### Candidate search for a specified estimated Vickers hardness among crystals of space group Cm that contain carbon

This search looked for a crystal among 8 crystals of space group Cm that contain carbon whose estimated Vickers hardness was 8.67 GPa to within 0.50 GPa. Each candidate was calculated separately with GFN1-xTB in tblite.

For each candidate, bulk modulus was available from earlier calculations and is shown here.

| candidate | bulk modulus (GPa) |
|---|---|
| Si5Ge4SnC2 | 92.2 |
| Si3Ge2SnC2 | 112.2 |
| Si3SnC4 | 191.3 |
| Si3Ge3SnC | 94.7 |
| Si4SnC5 | 194.9 |
| Si5Ge2Sn2C | 88.3 |
| Si4GeC5 | 196.6 |
| Si4Ge5Sn2C | 77.6 |

For crystals of space group Cm that contain carbon, earlier results indicated that estimated Vickers hardness mostly rose with bulk modulus, with a higher bulk modulus giving a higher estimated Vickers hardness. Candidates were chosen accordingly.

For the first candidate, Si3SnC4, the calculated estimated Vickers hardness was 17.34 GPa. Since the last result exceeded the target, Si3Ge2SnC2 was tried next, as its bulk modulus of 112.2 GPa was lower. It gave 8.44 GPa. With a result within the tolerance around the target of 8.67 GPa, this crystal was taken as the match after two runs.